A search was undertaken among 13 crystals of four elements for an effective hole mass of 0.404 mₑ, within 0.080 mₑ. Candidates are treated individually, with revPBE in GPAW 26.7.0. The structures used here were relaxed beforehand with r2SCAN. Earlier calculations provide the band gap for every candidate, as set out in the following table.

```
candidate          band gap (eV)
Li5PS4Cl2 (Amm2)             3.0
MgZnCd2Se4 (Imm2)            1.2
Zn3HgTeSe3 (Cm)              0.5
ZrHf2GeO8 (Pmm2)             4.0
Ga5SbAs3P (Cm)               0.5
Ge6SnPbTe8 (Cm)              0.6
Y3BiSe2O4 (Amm2)             1.8
MgCdSeS (Pmm2)               1.7
Zn3HgTe2Se2 (Cm)             0.4
Zn3HgTe3Se (Cm)              0.4
In5PS4Cl2 (Amm2)             1.1
LaAl2Cu3O6 (C2/m)            2.0
Ti2SnPb3O9 (Cm)              2.4
```

The choice among the candidates draws on earlier results for crystals of four elements, in which those with a larger band gap mostly also have a larger effective hole mass.

The first candidate is Li5PS4Cl2, whose effective hole mass comes out as 1.451 mₑ.

The last result is too high, so a crystal with a smaller band gap was taken next: MgCdSeS, with a band gap of 1.7 eV. It gave 0.423 mₑ.

As this agrees with the target of 0.404 mₑ, the crystal in question is the one sought, found after two runs.